This section searches 12 crystals that contain tantalum for a formation energy of −0.79 eV/atom, with a tolerance of 0.09 eV/atom. Each candidate is calculated in turn with MACE-MPA-0 using MACE 0.3.16.

For each candidate, the mean nearest-neighbour distance is known from earlier calculations and is given below.

```
candidate    structure  mean nearest-neighbour distance (Å)
Ca2ScTaO6         Pmm2                                 2.04
TaCrWC           P-3m1                                 2.27
TaNb3N4          Pm-3m                                 2.23
Ta4SbAs3O16         P2                                 1.90
LaTaSn2O6         C2/m                                 2.10
TaGaN2            P3m1                                 1.98
Ta5Cr2WN8         C2/m                                 2.15
Ta3Nb3Sn2         Pmm2                                 2.73
Ta2MoN3            P-6                                 2.05
K3TaSb2O9         Cmmm                                 2.18
Ta3Ir3SiGe2        P-6                                 2.50
TaMo3Si4Ge4       I4mm                                 2.64
```

Within crystals that contain tantalum, earlier results link a larger mean nearest-neighbour distance to a higher formation energy in most cases. The candidates are chosen accordingly.

Starting with LaTaSn2O6, the formation energy is found to be −2.46 eV/atom. Because the result is too low, Ta3Ir3SiGe2 is calculated next. Its mean nearest-neighbour distance of 2.50 Å is larger, and it yields −0.48 eV/atom. This result is too high, so the next candidate has a smaller mean nearest-neighbour distance: TaCrWC, with 2.27 Å. It gives 0.02 eV/atom. Against the rule of thumb, the result for TaCrWC lies further from the target. The mean nearest-neighbour distance alone does not determine the outcome, so the search proceeds. To bring the value down, the next candidate is Ta5Cr2WN8, with a smaller mean nearest-neighbour distance of 2.15 Å. Its result is −0.77 eV/atom. The result for Ta5Cr2WN8, −0.77 eV/atom, lies within the tolerance, which ends the search after four runs.